**Target electron affinity of Mg3ZnO4 (P4/mmm): search over the thickness of a film with (110) faces**

We search for the thickness of a film with (110) faces that gives Mg3ZnO4 (P4/mmm) an electron affinity of 2.601 eV within 0.009 eV. The electron affinity is calculated with PBE in VASP 6.6.1. Only the settings 4.3, 6.4, 8.5 and 10.7 Å are available for calculation.

The first run, at 10.7 Å, gives 2.506 eV. A value that is too low at the end of the range leaves only one direction open. This was the case for the first run. The next run used 8.5 Å. The calculation gave 2.545 eV.

The target has not yet been reached in this direction. The next run is at 6.4 Å and gives 2.598 eV. This result matches the target of 2.601 eV within the tolerance. The search ends here, after three runs.